**Selecting from crystals of space group Cm by minimum direct gap**

The search covers 15 crystals of space group Cm. Sought: a minimum direct gap of 0.58 eV within 0.05 eV, calculated with HSE06@PBE in GPAW, one candidate per run. Structures: relaxed with r2SCAN+D3(BJ) before these calculations. The mean atomic mass is already known for each candidate:

| candidate | mean atomic mass (u) |
|---|---|
| W2SeS3 | 90.47 |
| In3TeSeS | 97.18 |
| Ga4In2Se3S3 | 70.14 |
| ZrHfSe3S | 89.78 |
| W4TeSe6S | 114.07 |
| In4TeSeS2 | 91.25 |
| In2SeS | 85.17 |
| W3SeS5 | 87.87 |
| Ga4TeSeS2 | 68.70 |
| Mo3TeSe5 | 90.03 |
| BiSbTe3 | 142.71 |
| Al8Se5S3 | 44.18 |
| W3TeSe2S3 | 103.69 |
| W2TeSe2S | 114.21 |
| Ga5InS6 | 54.65 |

Guide for the search: in crystals of space group Cm, earlier results pair a higher mean atomic mass mostly with a smaller minimum direct gap.

1. First run on In2SeS: 2.07 eV.
2. A higher mean atomic mass should lower the result. Candidate W2TeSe2S (114.21 u) gives 1.64 eV.
3. The result is too high. The next candidate is BiSbTe3, with a higher mean atomic mass of 142.71 u. It gives 0.59 eV.

That matches the target within tolerance. The search ends with this crystal.